Screening of crystals of three elements with respect to maximum zone-centre phonon frequency without LO shift

The aim was to find which of 12 crystals of three elements has a maximum zone-centre phonon frequency without LO shift of 561.13 cm⁻¹ to within 20.00 cm⁻¹. Candidates were calculated one after another with VASP 6.6.1 at the PBE level.

Earlier calculations provide the mean nearest-neighbour distance for every candidate. These values are given below.

| candidate | structure | mean nearest-neighbour distance (Å) |
|---|---|---|
| BC2N | P222_1 | 1.555 |
| Al4InP5 | R3m | 2.395 |
| Fe3RuSi4 | R3 | 2.303 |
| Co2PBr | P-6m2 | 2.353 |
| Nb2CN | P-3m1 | 2.217 |
| LaAgO2 | R-3m | 2.152 |
| TaAlN2 | P-3m1 | 2.098 |
| ZnGaCu2 | P4/mmm | 2.620 |
| YSc3N | Pm-3m | 2.515 |
| Ni2CN | P4/mmm | 2.023 |
| GaBiO4 | P3_121 | 1.892 |
| Zn2TeSe | P3m1 | 2.536 |

Candidates were selected with the help of earlier results for crystals of three elements, which show that a larger mean nearest-neighbour distance mostly coincides with a lower maximum zone-centre phonon frequency without LO shift.

A value of 684.88 cm⁻¹ was obtained for the first candidate, TaAlN2.

The result lay above the target. Accordingly, a candidate with a larger mean nearest-neighbour distance was selected, namely LaAgO2 (2.152 Å), which gave 549.80 cm⁻¹.

With this value, the crystal sought was found, and no further candidates were examined.